Search for a specified electron affinity in single layers

Using HSE06 in VASP, we calculate the electron affinity of 10 single layers one by one until a value of 1.81 eV, within 0.10 eV, is found. The crystal structures had been relaxed with PBE+D3(BJ) before these calculations.

The following table lists the band gap of the candidates, taken from earlier calculations.

```json
[
  {"candidate": "MoTeSe", "band gap (eV)": 1.853},
  {"candidate": "NbAlBr2N2", "band gap (eV)": 2.091},
  {"candidate": "SrIF", "band gap (eV)": 5.684},
  {"candidate": "AuBr", "band gap (eV)": 2.987},
  {"candidate": "ZnCdP2S6", "band gap (eV)": 3.364},
  {"candidate": "Si3As2O9", "band gap (eV)": 6.791},
  {"candidate": "MgI2", "band gap (eV)": 4.597},
  {"candidate": "Zr2PtSnS8", "band gap (eV)": 1.752},
  {"candidate": "Sb2Te3", "band gap (eV)": 1.024},
  {"candidate": "BiSb3Te2Se4", "band gap (eV)": 1.316}
]
```

The choice of candidates follows a trend from earlier results for single layers: a larger band gap mostly comes with a smaller electron affinity.

As the first candidate, MoTeSe has an electron affinity of 3.50 eV.

Since the result exceeds the target, the next candidate has a larger band gap. This is ZnCdP2S6 (3.364 eV), which gives 3.47 eV.

This is above the target, so a crystal with a larger band gap is next: SrIF, with 5.684 eV. It gives 1.75 eV.

This matches the target of 1.81 eV, so the search ends with this crystal.